The volume per atom of ReMoP2Cl2 (P-6m2) is to be brought to 15.29 Å³, with a tolerance of 0.04 Å³, by varying the pressure. All values are obtained from LDA calculations in SIESTA. Only a limited set of settings is available for the calculations, namely 0, 1, 2, 3 and 4 GPa.

First, the calculation is carried out at 0 GPa. The result is 15.98 Å³. The next setting is fixed by the observation that pressure lowers the volume per atom. As the present value is too high, the run is made at 2 GPa. It gives 15.58 Å³.

From a linear estimate based on the last two results, the target should be reached near 3.5 GPa. The run is therefore made at 3 GPa, the closest setting available, and 15.41 Å³ is obtained. If the last two points are joined by a straight line, the target is met at roughly 3.7 GPa. At 4 GPa, the nearest setting that can be used, the result is 15.27 Å³. This value is accepted, as it lies within the tolerance of the target.